Searching among films that contain arsenic for a given minimum direct gap

Our search covers 8 films that contain arsenic. The target is a minimum direct gap of 0.601 eV with a tolerance of 0.060 eV. Each step is one calculation with r2SCAN in VASP 6.6.1.

Before we begin, it helps to see what is known. Earlier calculations give the following mean nearest-neighbour distances for the candidates.

| candidate | crystal structure | film | mean nearest-neighbour distance (Å) |
|---|---|---|---|
| Ga5As4P(100) | Imm2 | 7.9 Å | 2.3943 |
| GaIn2AsP2(010) | Imm2 | 12.3 Å | 2.4425 |
| MgSnAs2(110) | I-42d | 6.5 Å | 2.5765 |
| In3Sb2As(010) | Imm2 | 13.5 Å | 2.7111 |
| Al2GaAs3(010) | Imm2 | 12.2 Å | 2.4393 |
| CaAgAs(11-20) | P6_3/mmc | 6.6 Å | 2.7020 |
| Al4SbAs3(010) | Cm | 4.1 Å | 2.4186 |
| Ga4Sb3As(010) | Cm | 6.4 Å | 2.5504 |

Earlier results for films that contain arsenic show that those with a larger mean nearest-neighbour distance mostly have a smaller minimum direct gap. We use this to guide the choice.

The first candidate is Al4SbAs3(010), which gives 2.308 eV.

The value is above the target. We therefore choose In3Sb2As(010), which has a larger mean nearest-neighbour distance of 2.7111 Å, and obtain 0.584 eV.

We are now within the tolerance, so this is the crystal the search was meant to find.